We ask which of 8 crystals that contain titanium has a formation energy of −0.7911 eV/atom, within 0.1000 eV/atom, and calculate the formation energy one candidate at a time with r2SCAN in the unnamed code.

Earlier calculations give the mean nearest-neighbour distance of each candidate, as the table lists.

```
candidate   structure  mean nearest-neighbour distance (Å)
TiCu          WC type                               2.6885
Ti2NbVGe8        C222                               2.5994
Ba2TiNbO6      P4/mmm                               2.1806
ZrTiTa2W2        Pmma                               2.7674
TiRu2Ge        P4/mmm                               2.6201
TiNb5AlRu7       Amm2                               2.6506
TiIn2Ag          P3m1                               2.9427
HfTi3O8          C222                               1.9405
```

The search draws on earlier results for crystals that contain titanium, in which the formation energy is mostly higher where the mean nearest-neighbour distance is larger. Ba2TiNbO6 comes first and gives −3.2780 eV/atom. The result falls short of the target. We therefore pick TiCu, whose mean nearest-neighbour distance is larger at 2.6885 Å, and obtain 0.1475 eV/atom. From a linear estimate, the target lies at a mean nearest-neighbour distance of about 2.5493 Å. Among the candidates left, Ti2NbVGe8 is closest with 2.5994 Å, giving −0.2996 eV/atom. The search rule, applied to the results so far, puts the mean nearest-neighbour distance of the wanted crystal between 2.1806 Å and 2.5994 Å. No remaining candidate has a mean nearest-neighbour distance in that window, so the screening stops here. The nearest value comes from Ti2NbVGe8, with −0.2996 eV/atom.